## Adjustment of pressure to reach a chosen maximum zone-centre phonon frequency without LO shift for MgZrTiO5 (Cmc2_1)

For MgZrTiO5 (Cmc2_1), the pressure is sought at which the maximum zone-centre phonon frequency without LO shift comes to 774 cm⁻¹, with a tolerance of 2 cm⁻¹. Each run uses r2SCAN as implemented in the unnamed code. The available runs are restricted to the settings 0, 2, 4 and 8 GPa.

The first run, at 0 GPa, gives 755 cm⁻¹.

Because the initial run was made at the extreme setting and its value was too low, the search could continue in one direction only. At 4 GPa the value is 774 cm⁻¹.

With this result the target of 774 cm⁻¹ is met within the tolerance, and the search ends.